Target: a minimum direct gap of 2.5 eV, within 0.2 eV, among 12 crystals that contain magnesium. Each candidate is calculated in turn with LDA in VASP. Relaxation of the structures was done earlier, with PBE, a different method.

The mean atomic mass of each candidate is already known and is listed below.

```
candidate  structure  mean atomic mass (u)
Mg4CBr4       I4/mmm                  47.6
MgGeO3          C2/c                  29.0
MgSn2O3       P2_1/m                  51.6
CaMg2Bi2       P-3m1                 101.3
MgSiO3           R-3                  20.1
MgBe3O4         P3m1                  14.4
MgTiO3        I4/mcm                  24.0
MgCdTe2          R3m                  98.0
MgAlInO4         R3m                  32.9
Mg4Te3Se        P3m1                  69.9
MgWO4       I4_1/amd                  45.4
Mg2AsI           R3m                  62.6
```

Previous results for crystals that contain magnesium indicate that a higher mean atomic mass mostly comes with a smaller minimum direct gap. Candidates were chosen with this in mind.

For Mg4CBr4, taken first, the minimum direct gap is 0.8 eV. To bring the result up, MgSiO3 is calculated next, with a lower mean atomic mass of 20.1 u. It gives 5.9 eV. From a straight line through the two latest results, a mean atomic mass of about 38.4 u is expected to meet the target. MgAlInO4, with 32.9 u, is nearest among the remaining ones. Result: 2.6 eV. The crystal sought has been found.